## The band gap of BN (single layer) and the biaxial strain in its plane needed to hit the target

My goal was a band gap of 4.63 eV for BN (single layer), within 0.01 eV, by adjusting the biaxial strain in its plane. I did the calculations in GPAW 26.7.0 at the PBEsol level. I can't choose the setting freely. The runs can be done at 0, +0.8, +1.6 and +2.4 % and at no other values.

The first calculation was at 0 %. It came out at 4.65 eV. The value from my first run was too high, and that run had used the last setting available in that direction. That left one side only, so I tried +1.6 % and got 4.53 eV. The target lies between the results at 0 % and +1.6 %, so I tried +0.8 %, which is between them. It gave 4.59 eV. I ended without a setting that works. 0 % and +0.8 % are adjacent settings whose results bracket 4.63 eV, yet both miss the tolerance. 0 % comes closest at 4.65 eV, and interpolating linearly puts the target near +0.27 %.